Tuning the band gap of TiSi2O6 (C222) by biaxial strain in the (100) plane

This search looks for the biaxial strain in the (100) plane that gives TiSi2O6 (C222) a band gap of 4.355 eV, with a tolerance of 0.006 eV. All runs use PBEsol in Quantum ESPRESSO. The available settings are limited to -2.25, -1.5, -0.75 and 0 %.

At 0 %, the first result is 4.225 eV.

Run one, at the end of the available range, fell short of the target. This left settings on a single side only. The next choice was -0.75 %, with a result of 4.290 eV.

By a straight line through the two latest values, the target lies at about -1.50 %. At -1.5 %, the nearest setting, the result is 4.326 eV.

A linear estimate from the last two results puts the target near -2.10 %. The closest setting is -2.25 %, which gives 4.354 eV.

This is within the tolerance. The search ends after four runs.